At what strain along [100] under uniaxial stress does the transverse strain of BaTiO3 (P4mm) reach −0.33 %, to within 0.04 %? This is answered with a series of PBEsol calculations in VASP. No intermediate settings are available, as runs are limited to -1, -0.5, +0.5 and +1 %.

We start at −0.5 %, which gives 0.19 %. At this point the result is too high. It is known that a crystal that is stretched in one direction usually shrinks across it, so the search moves to +1 %, obtaining −0.35 %. This lies within the tolerance, so the search ends.